**Biaxial strain in the (0001) plane as a control on the strain normal to the plane of Co3Cu2 (P3m1)**

We ask at which biaxial strain in the (0001) plane the strain normal to the plane of Co3Cu2 (P3m1) reaches -1.213 %, within 0.100 %, and answer with PET-OMat-S calculations in UPET. We treat the settings as a discrete list: -2, -1, +1 and +2 %. A run at any value outside this list is not possible.

At +1 %, our first run yields -0.620 %. The last value is too high, and a crystal that is stretched in a plane usually gets thinner across it. So we step to +2 %, where the calculation returns -1.272 %. The result matches -1.213 % within the tolerance, which ends the search.